## Searching crystals of space group Pmm2 for a target effective hole mass

Here the question is which of 11 crystals of space group Pmm2 gives an effective hole mass of 0.67 mₑ. A deviation of 0.04 mₑ is allowed. The effective hole mass is calculated candidate by candidate, using r2SCAN+D3(BJ) in VASP.

The table below shows the minimum direct gap for each candidate. These values come from earlier calculations.

| candidate | minimum direct gap (eV) |
|---|---|
| Si3PbC4 | 1.4 |
| ZnSn7O8 | 1.6 |
| AlGa2BN4 | 2.8 |
| Si3SnC4 | 1.6 |
| MgSn3O4 | 2.2 |
| AlB7P8 | 0.8 |
| Al4B4PN7 | 2.0 |
| TaReMo2S8 | 1.6 |
| WMo3S8 | 1.7 |
| WMo3Se2S6 | 1.4 |
| GaB7P8 | 0.8 |

Among crystals of space group Pmm2, a larger minimum direct gap mostly goes with a larger effective hole mass. Earlier results show this. We use it to pick the next candidate.

The first candidate is Si3SnC4. Its effective hole mass comes out at 0.61 mₑ. The result is below the target. A crystal with a larger minimum direct gap is needed. WMo3S8 has a minimum direct gap of 1.7 eV, and it gives 0.71 mₑ. This crystal meets the target of 0.67 mₑ. The search is complete.